The biaxial strain in the (001) plane is sought at which the band gap of GaAl3N4 (Cm) comes to 3.85 eV, within 0.01 eV. The band gap is calculated with LDA in CP2K. Restriction: the setting is limited to -2.25, -1.5, -0.75 and 0 %.

Run 1 (0 %): 3.77 eV. The starting setting was at one end of the range, and it fell short. Hence only settings on the opposite side are left, and -0.75 % is tried next, giving 3.83 eV.

Continuing in the same direction, to -2.25 %: 3.93 eV. The target lies between the results at -2.25 % and -0.75 %, so -1.5 %, between them, is next. It gives 3.89 eV. Between -1.5 % and -0.75 % there is no further setting, and the target of 3.85 eV lies between their results. Neither result is within the tolerance. The best available is -0.75 %, which gives 3.83 eV. Interpolating linearly gives an estimate of about -1.00 % for the target.